This search looks for the biaxial strain in the (001) plane at which AlGaIn2O6 (Cm) reaches a density of 5.672 g/cm³, within 0.010 g/cm³. I ran the calculations with SevenNet-0 in SevenNet. My runs are restricted to a fixed set of settings, namely -2, -1, 0, +1 and +2 %.

I started at 0 % and obtained 5.799 g/cm³. So far the result is too high. It is known that stretching a crystal usually lowers its density. On that basis I continued with +2 %, which gave 5.669 g/cm³. The result lies within the tolerance of the target, so no further runs are needed.